At which biaxial strain in the (0001) plane does the density of SrHfCO (R3m) come to 8.361 g/cm³, within 0.020 g/cm³? Calculations with PBE in VASP answer this. Calculations can be carried out for -2.4, -1.6, -0.8 and 0 % only, and at no other setting.

A first calculation at 0 % returns 8.050 g/cm³. Value so far: too low. Known behaviour: stretching a crystal usually lowers its density. Next setting: -1.6 %, result 8.254 g/cm³. By a linear estimate, the target lies at about -2.44 %. Running at the nearest available setting, -2.4 %, gives 8.359 g/cm³. The result meets the target of 8.361 g/cm³ within tolerance. The search ends after three runs.